Matching a target elastic constant C13 within crystals of space group P3m1

Among 11 crystals of space group P3m1 we look for a crystal whose elastic constant C13 is 40.39 GPa to within 0.60 GPa. Each candidate is calculated separately with PBE, using VASP. Earlier calculations give the following values of mean nearest-neighbour distance for the candidates.

| candidate | mean nearest-neighbour distance (Å) |
|---|---|
| CuAgBr2 | 2.533 |
| Hg4SeS3 | 2.611 |
| BeCd2SeS2 | 2.360 |
| Cd2AsBr | 2.676 |
| ZnCdHgS3 | 2.465 |
| AlBP2 | 2.093 |
| Ga2InAs2P | 2.497 |
| GaAgO2 | 1.960 |
| Cd2SeS | 2.600 |
| Cd3SeS2 | 2.586 |
| In2BAs3 | 2.389 |

For crystals of space group P3m1, earlier results suggest that a larger mean nearest-neighbour distance usually comes with a lower elastic constant C13, so the choice follows that trend.

We start with GaAgO2, which gives 62.67 GPa. A candidate with a larger mean nearest-neighbour distance should bring the value down. The next one is BeCd2SeS2, whose mean nearest-neighbour distance is 2.360 Å, and it gives 40.41 GPa. With a result this close to 40.39 GPa, this crystal is the one looked for, and the search is complete.